### Which of the crystals that contain cadmium has the wanted mean nearest-neighbour distance

One at a time, 11 crystals that contain cadmium are calculated with SevenNet-l3i5 in SevenNet 0.13.0 until one has a mean nearest-neighbour distance of 2.6373 Å, within 0.0300 Å. Each candidate's mean atomic mass is known beforehand. The values are as follows.

```
candidate     structure  mean atomic mass (u)
Mn3Zn2CdTe6        P312                    98
Zn5Cd3O8             Pm                    50
Cd3AsP            P-6m2                    89
Cd3HgTe2S2           Cm                   107
MgCdTe2           P-4m2                    98
LaCdCuAu          F-43m                   128
CdO              P6_3mc                    64
MgZn7Cd2Te10         Pm                    99
CdHg3Te4            R3m                   153
ZnCdHg2Te4        I-42m                   136
ZnCdO2            P-4m2                    52
```

For crystals that contain cadmium, earlier results link a higher mean atomic mass with a larger mean nearest-neighbour distance in most cases. That trend steers the choice of candidate. Starting with MgCdTe2, the result is 2.8321 Å. Since the value is too high, Cd3AsP is chosen for its lower mean atomic mass of 89 u. Its result is 2.6129 Å. The crystal matches the target of 2.6373 Å, so no further crystals need checking.